The task is to find the strain along [11-20] under uniaxial stress at which AlCu7Ag8 (P3m1) has a uniaxial stress of −1.050 GPa, within 0.200 GPa. For this, calculations are made with PBE in VASP. For this question, the settings at which runs can be carried out are -1.5, -0.75, +0.75 and +1.5 %, and no others.

The search is started at +0.75 %, where 0.524 GPa is obtained. So far the result is too high. It is known that more stretching needs more tensile stress. Accordingly, −1.5 % is tried next, and −1.381 GPa is obtained. Since the target falls between the values found at −1.5 % and +0.75 %, a setting between them is chosen next: −0.75 %. This gives −0.621 GPa. Settings −1.5 % and −0.75 % are neighbours, and their results enclose the target, −1.050 GPa. Neither of them is close enough, so the search ends without a match. The best result, −1.381 GPa, is given by −1.5 %. By linear interpolation, the target would be reached at about −1.17 %.